The question is this. At what pressure does the volume per atom of InAuO (Cmme) reach 19.8 Å³, within 0.3 Å³? We answer it with r2SCAN calculations in GPAW 26.7.0. Only a fixed set of settings is allowed: 0, 3, 6, 9 and 12 GPa.

Run one, at 0 GPa, returns 20.3 Å³. So far the value is too high. Since pressure lowers the volume per atom, the search moves to 3 GPa. The result is 19.0 Å³. The search ends without a match. Results for the neighbouring settings 0 GPa and 3 GPa bracket 19.8 Å³, but neither is close enough. We keep 0 GPa, which gives 20.3 Å³. A straight line between them meets the target near 1.2 GPa.